Our question is which of 14 crystals that contain oxygen has a Young's modulus of 352.1 GPa, allowing a tolerance of 9.0 GPa. We calculate the Young's modulus with SevenNet-l3i5 in SevenNet, one candidate after another.

Earlier calculations have already provided the formation energy for every candidate, as shown in the table below.

| candidate | structure | formation energy (eV/atom) |
|---|---|---|
| Ga2InBiO6 | R-3 | -1.535 |
| PbSbAsO6 | P-31c | -1.343 |
| LiNbH3O | P-1 | -0.631 |
| Sr2ZrSnO6 | Pmm2 | -2.693 |
| La4Se3SO2 | Pmc2_1 | -2.606 |
| Mg2TiSn3O10 | Cm | -2.143 |
| BaLaRu2O6 | Fm-3m | -1.836 |
| ScAl3O6 | R-3 | -3.037 |
| Ca2MgZn3O6 | R3 | -2.068 |
| Li2PbTeO6 | R3 | -1.320 |
| GaBiO4 | P3_121 | -1.000 |
| Al2O3 | R-3c | -3.019 |
| SrTi2PbO6 | Fm-3m | -2.716 |
| GaInCu2O5 | P6_3/mmc | -1.111 |

A helpful pattern comes from earlier results for crystals that contain oxygen: when the formation energy is higher, the Young's modulus is mostly lower. We use this to decide where to look.

1. For Ga2InBiO6, the first candidate, the result is 140.7 GPa.
2. The result is too low. Following our rule, we turn to Al2O3, which has a lower formation energy of -3.019 eV/atom, and obtain 352.1 GPa.

That is close enough to 352.1 GPa, which makes this crystal the one we wanted. We needed two runs to find it.